To find the pressure that brings the volume per atom of La2AlRuO6 (P4/mmm) to 10.7 Å³ (tolerance 0.1 Å³), we ran a series of PET-OMAD-S calculations in UPET. Within this study, runs can be made at 0, 4, 8, 12 and 16 GPa and at no other setting.

At 4 GPa, the initial calculation yields 11.3 Å³. At this stage the result was too high. It is known that pressure lowers the volume per atom, so 12 GPa was chosen next, giving 10.9 Å³. The linear estimate from the last two runs is about 16.0 GPa. Choosing the nearest setting, 16 GPa, gives 10.7 Å³. This lies within the tolerance, and the search for 10.7 Å³ ended after three runs.